Using r2SCAN in VASP 6.6.1, I searched for the pressure at which the calculated volume per atom of Sc2GaN3 (Immm) equals 10.06 Å³ to within 0.04 Å³. Calculations can be carried out only at the following settings: 0, 5, 10 and 20 GPa.

I began at 0 GPa and obtained 10.85 Å³. It is known that pressure lowers the volume per atom. As my value so far was too high, I moved to 5 GPa, where the calculation gave 10.62 Å³. From a linear estimate through the last two points, the target should lie at roughly 17.2 GPa. I chose 20 GPa as the nearest available setting, which gave 10.03 Å³. With this value inside the tolerance, I stopped the search after three runs in total.

The table below lists all the runs described above in the order in which I carried them out.

\begin{tabular}{lr}
\hline
pressure (GPa) & volume per atom (Å³) \\
\hline
0 & 10.85 \\
5 & 10.62 \\
20 & 10.03 \\
\hline
\end{tabular}